Goal: among 9 crystals that contain aluminium, find one with an elastic constant C11 of 83.4 GPa within 6.0 GPa. Each candidate is calculated in turn with MACE-MPA-0 using MACE 0.3.16.

Listed below is the volume per atom for each candidate, taken from earlier calculations.

```
candidate    structure  volume per atom (Å³)
Zr3Al2MoN2        P3m1                  15.7
HfAlN             P31m                  13.0
Ta4AlTe4Se4      F-43m                  25.8
Al2In2Sb2PN       P3m1                  25.4
AlCu2Ag            R3m                  14.5
Al2Au3Pd3         R-3m                  16.8
ScAl2BiO6        P-3m1                  11.8
Al2SbAs          P-4m2                  26.4
HfTi4Al2N7         R3m                   9.7
```

Among crystals that contain aluminium, earlier results show that a larger volume per atom mostly goes with a lower elastic constant C11, and the choice follows this. Starting with Al2Au3Pd3 gives 172.6 GPa. Since the result exceeds the target, Al2In2Sb2PN follows, with a larger volume per atom of 25.4 Å³, and yields 86.2 GPa. This crystal is the one sought, matching 83.4 GPa. The search ends after two runs.